Aim: find the strain along [001] under uniaxial stress at which the density of SiO2 (C222_1) reaches 2.102 g/cm³, within 0.005 g/cm³. Calculations with PBEsol in the unnamed code answer this. The available settings are 0, +1.5, +3 and +4.5 %. No other setting can be run.

The first run, at +3 %, gives 2.111 g/cm³. Result so far: too high. From physics, stretching a crystal usually lowers its density. The search therefore continues with +4.5 %, which gives 2.087 g/cm³. The target 2.102 g/cm³ falls between two neighbouring settings, +3 % and +4.5 %. Neither result is within the tolerance. The search stops here. The nearest result comes from +3 % and is 2.111 g/cm³. Interpolating linearly, the target would be reached at about +3.6 %.